The task is to find the biaxial strain in the (111) plane at which FeO (rock salt) has a Fermi velocity of 3.35 ×10⁵ m/s, to within 0.01 ×10⁵ m/s. The calculations use LDA in CP2K. The calculations can be set up for the following settings and no others: 0, +0.8, +1.6 and +2.4 %.

A first run at 0 % returns 3.38 ×10⁵ m/s.

The first result, taken at an end of the range, was too high. This leaves only one direction open. Running with +0.8 % gives 3.31 ×10⁵ m/s. Both neighbouring settings, 0 % and +0.8 %, miss the tolerance, although the target of 3.35 ×10⁵ m/s lies between their results. The search therefore reports 0 % as the closest, with 3.38 ×10⁵ m/s. Interpolating linearly between the two results gives an estimate of about +0.34 %.